Which strain along [010] under uniaxial stress gives ZnCdSeS (Pmc2_1) the right mean nearest-neighbour distance

We want to find the strain along [010] under uniaxial stress at which ZnCdSeS (Pmc2_1) has a mean nearest-neighbour distance of 2.4234 Å, give or take 0.0004 Å. To get there, we run PBEsol in VASP. The runs are limited to -1.2, 0, +1.2 and +2.4 %, with nothing in between.

First try: -1.2 %, which gives 2.4149 Å. So far the result is too low. The physics helps here: stretching a crystal usually moves its atoms apart. Following that, we pick 0 %, which comes out at 2.4181 Å. A straight line through the last two runs hits the target at about +2.0 %. The nearest setting we can use is +2.4 %, which gives 2.4237 Å. So we're within the tolerance, and that ends the search.